To find a minimum direct gap of 4.799 eV, within 0.200 eV, among 12 crystals that contain oxygen, we calculate the minimum direct gap of single candidates in turn, with HSE06@PBE in GPAW. The crystal structures used here had been relaxed beforehand with PBE+D3(BJ). Before any calculation, we already know the mean atomic mass of each candidate, as listed below.

| candidate | structure | mean atomic mass (u) |
|---|---|---|
| CdMoTeO6 | P-42_1m | 48 |
| SO2 | Pmc2_1 | 21 |
| AlBiO3 | R-3 | 57 |
| NaNbSb2O6 | P4mm | 46 |
| Sn3PbO4 | P4mm | 78 |
| CaMgH4O4 | C2/m | 13 |
| ZnSn5O6 | P4mm | 63 |
| SrH4O3 | Pmc2_1 | 17 |
| H2O | I4_1/amd | 6 |
| AgSbH4O4 | P2/m | 30 |
| As5P3O12 | P1 | 33 |
| Al2AsNO8 | P222 | 23 |

For crystals that contain oxygen, earlier results suggest that mean atomic mass and minimum direct gap mostly move in opposite directions. A candidate with a higher mean atomic mass is therefore likely to have a smaller minimum direct gap, and we choose accordingly.

The search opens with Sn3PbO4. Its minimum direct gap is 0.694 eV.

Since we are below the target, we choose a crystal with a lower mean atomic mass. As5P3O12, at 33 u, gives 4.451 eV.

Joining the last two results by a straight line, we expect the target at a mean atomic mass near 29 u. The closest remaining candidate is AgSbH4O4 (30 u), which gives 2.826 eV.

For AgSbH4O4, the result went the wrong way despite the rule of thumb. Clearly the mean atomic mass does not decide everything, and the search goes on. We fall short of the target, so the next candidate is H2O, with a lower mean atomic mass of 6 u. Its result is 7.413 eV.

The last two results, joined by a straight line, reach the target at a mean atomic mass of roughly 20 u. SO2, with 21 u, is the nearest candidate left, and its result is 5.801 eV.

By a straight-line estimate, we want a mean atomic mass of about 30 u. The remaining candidate closest to this is Al2AsNO8, at 23 u, and it gives 4.863 eV.

This value is within the tolerance, so this crystal is the one we wanted.